Sought is the biaxial strain in its plane at which WSe2 (single layer) has a minimum direct gap of 1.53 eV, within 0.02 eV. Calculations with r2SCAN in VASP are used. Only -1, 0, +1 and +2 % are supported as settings for new runs.

A first run is made at 0 %, giving 1.65 eV. Too high. A second run at +2 % is needed to establish the direction and gives 1.42 eV. The linear estimate based on the last two runs is +1.0 %. Taking the nearest available setting, +1 %, yields 1.53 eV. Since the target is reached within the tolerance, the search is complete.

All runs described above are listed below in the order in which they were made.

| strain (%) | minimum direct gap (eV) |
|---|---|
| 0 | 1.65 |
| 2 | 1.42 |
| 1 | 1.53 |